## Picking a crystal by its minimum direct gap among crystals that contain fluorine

Out of 12 crystals that contain fluorine, we want the one with a minimum direct gap of 7.49 eV, within 0.30 eV. Candidates are calculated in turn with r2SCAN+D3(BJ), using GPAW 26.7.0. For all candidates the mean atomic mass is known in advance:

<table>
<tr><th>candidate</th><th>structure</th><th>mean atomic mass (u)</th></tr>
<tr><td>AuSbF4</td><td>Cmmm</td><td>65.8</td></tr>
<tr><td>TiP2O6F2</td><td>P-3m1</td><td>22.2</td></tr>
<tr><td>K2CdBr2F2</td><td>P4/mmm</td><td>55.5</td></tr>
<tr><td>AsF5</td><td>P6_3/mmc</td><td>28.3</td></tr>
<tr><td>LiHF2</td><td>R-3m</td><td>11.5</td></tr>
<tr><td>LiF</td><td>rock salt</td><td>13.0</td></tr>
<tr><td>CsPbIF2</td><td>P4/mmm</td><td>101.0</td></tr>
<tr><td>NaF</td><td>rock salt</td><td>21.0</td></tr>
<tr><td>BaCuTeF</td><td>P4/nmm</td><td>86.9</td></tr>
<tr><td>CsBe2BO3F2</td><td>R32</td><td>27.5</td></tr>
<tr><td>PF5</td><td>P6_3/mmc</td><td>21.0</td></tr>
<tr><td>Cs2CdCl2F2</td><td>P4/mmm</td><td>69.6</td></tr>
</table>

For crystals that contain fluorine, earlier results point to a pattern: when the mean atomic mass is higher, the minimum direct gap is mostly smaller. We choose candidates with that in mind. The first candidate is BaCuTeF, and its minimum direct gap comes out as 1.19 eV. Below the target, so a lower mean atomic mass is next: CsBe2BO3F2 with 27.5 u. Result: 6.88 eV. Too low, which points to a lower mean atomic mass. NaF, at 21.0 u, gives 7.34 eV. That is close enough to 7.49 eV. This crystal is the answer, and the search took three runs.